Calculations with PBE in GPAW with local orbitals, done one candidate at a time, were used to find which of 10 crystals of four elements has a minimum direct gap of 1.196 eV, within 0.100 eV. The input structures are r2SCAN-relaxed.

For guidance, the known mean atomic mass of every candidate is listed below.

| candidate | mean atomic mass (u) |
|---|---|
| Zr2Si2SO7 (Cm) | 31.89 |
| YInSi2O7 (C2) | 33.81 |
| MgZn8CdSe10 (P3m1) | 72.47 |
| Hf2Si2SO7 (Cm) | 46.43 |
| Cs2LiVS4 (Fddd) | 56.49 |
| Mg3Cd3SeS5 (P3m1) | 54.12 |
| Ca8MgCdSe10 (P3m1) | 62.35 |
| Rb2LiVS4 (Fddd) | 44.63 |
| Si2Sn2SO7 (Cm) | 36.47 |
| YScSi2O7 (C2) | 27.46 |

Earlier results for crystals of four elements show that those with a higher mean atomic mass mostly have a smaller minimum direct gap. That guides the choice here. The first run, for YInSi2O7, gives 3.651 eV. That is above target. Next is Ca8MgCdSe10, with a higher mean atomic mass of 62.35 u. Result: 1.248 eV. That is close enough to 1.196 eV to be within the tolerance, so this crystal is the one sought.